## Locating a crystal of required volume per atom among crystals that contain lithium

Which of 13 crystals that contain lithium has a volume per atom of 13.39 Å³, within 0.60 Å³? The volume per atom is calculated with PBEsol in Quantum ESPRESSO 7.5, one candidate at a time. The following table gives the known mean atomic mass of every candidate.

| candidate | structure | mean atomic mass (u) |
|---|---|---|
| LiScNbS4 | P2/m | 39 |
| Li2ZrTeO6 | R3 | 33 |
| LiYSe2 | R-3m | 63 |
| LiHF2 | I4/mcm | 11 |
| NaLi2F3 | P2/m | 16 |
| LiHgP | half-Heusler | 80 |
| LiClO4 | Cmcm | 18 |
| LiTaCu2Se4 | P-42m | 79 |
| LiTaSe3 | R3c | 85 |
| LiNiO2 | I4_1/amd | 24 |
| KLiTa2O6 | Pmm2 | 50 |
| LiVMnF6 | P4_2nm | 25 |
| LiMgBi | half-Heusler | 80 |

Among crystals that contain lithium, earlier results show a common trend: the higher the mean atomic mass, the larger the volume per atom, in most cases. This trend directs the search. For NaLi2F3, chosen first, the result is 9.71 Å³. Since the value falls short of the target, we turn to a crystal with a higher mean atomic mass, Li2ZrTeO6 (33 u). Its result is 10.75 Å³. Joining the last two results by a straight line gives a mean atomic mass of about 76 u for the target. Among those left, LiTaCu2Se4 is closest, at 79 u, and it gives 23.93 Å³. A straight line through the last two results puts the target at a mean atomic mass of about 42 u. Of the remaining candidates, LiScNbS4 comes nearest (39 u) and gives 18.39 Å³. Taken together, the results so far and the rule that guided the search place the wanted crystal at a mean atomic mass between 33 u and 39 u. None of the untried candidates falls in that range, so the search ends without a match. The closest result was that of Li2ZrTeO6, at 10.75 Å³.